Search for the biaxial strain in the (001) plane that gives Al2GaIn3N6 (Cm) a target volume per atom

The search concerns Al2GaIn3N6 (Cm): which biaxial strain in the (001) plane gives a volume per atom of 13.150 Å³, within 0.040 Å³? It is carried out with PBEsol in VASP. Only the settings -2.4, -1.2, 0, +1.2 and +2.4 % can be used for runs.

First, 0 % is tried, giving 12.989 Å³.

So far the result is too low. It is known that stretching a crystal usually gives it more volume. The next setting was therefore +1.2 %, which gave 13.169 Å³.

With this, the target of 13.150 Å³ is matched within the tolerance. The search ends here.